Calculations with MACE-MPA-0 in MACE 0.3.16 were run on one candidate at a time to find which of 13 crystals that contain antimony had a volume per atom of 21.6 Å³, within 0.8 Å³. The candidates and their known mean atomic mass were as follows.

| candidate | structure | mean atomic mass (u) |
|---|---|---|
| SrCuSb | P6_3/mmc | 91 |
| GaIn4Sb4P | Cm | 105 |
| Ni3Sn2Sb2 | C2/m | 94 |
| Si5GeSb8 | Pm | 85 |
| BiSbSe4 | Cmmm | 108 |
| LiTi2SbO6 | R3 | 32 |
| Ga4Sb3As | I-42m | 90 |
| Ga3Sb2P | C222 | 81 |
| AlB2Sb3 | Imm2 | 69 |
| NaSbN2 | R-3m | 43 |
| GeSb2Te2Se2 | I-4m2 | 104 |
| MnSbO3 | R3m | 45 |
| GaAlSb2 | P3m1 | 85 |

Among crystals that contain antimony, a higher mean atomic mass had mostly gone with a larger volume per atom in earlier results, and the choice was guided by this.

The first calculation, for SrCuSb, gave 26.3 Å³.

Being too high, the value called for a crystal with a lower mean atomic mass. Ga3Sb2P, at 81 u, was chosen and gave 26.4 Å³.

The result for Ga3Sb2P did not follow the rule of thumb and moved away from the target. Mean atomic mass was evidently not all that mattered, and further candidates were calculated. Since the last result exceeded the target, AlB2Sb3 was tried next, as its mean atomic mass of 69 u was lower. It gave 21.6 Å³.

This crystal met the tolerance, and the search ended with it. In total, three runs were made.